At which biaxial strain in the (001) plane does the in-plane stress of Sr2HfTiO6 (P4/m) reach −4.8 GPa, within 0.4 GPa? This is answered by calculations with MACE-MPA-0 in MACE. Only the settings -1.5, -0.75, +0.75 and +1.5 % can be computed.

At +1.5 %, the starting point, the result is 4.2 GPa.

So far the value is too high. It is known that more stretching needs more tensile stress. The search therefore moves to +0.75 %, with the result 2.2 GPa.

The last two results, joined by a straight line, meet the target at about −1.88 %. At −1.5 %, the available setting closest to this, the result is −4.6 GPa.

This meets the target of −4.8 GPa within the tolerance. The search is complete.